# Adjustment of biaxial strain in the (0001) plane to reach a chosen band gap for Li2TaNbS6 (R3)

The aim is to find the biaxial strain in the (0001) plane that brings the band gap of Li2TaNbS6 (R3) to 0.895 eV within 0.006 eV, using PBE calculations performed in VASP 6.6.1. The available runs are restricted to the settings -2, -1, 0, +1 and +2 %.

At 0 %, the first run yields 0.860 eV.

The result lies below the target. To establish the direction, a second calculation is carried out at +2 %, which yields 0.922 eV.

Drawing a straight line through the two most recent results gives about +1.1 % for the target. The run at +1 %, the nearest available setting, gives 0.892 eV.

The result agrees with the target of 0.895 eV within the tolerance, so no further run is needed.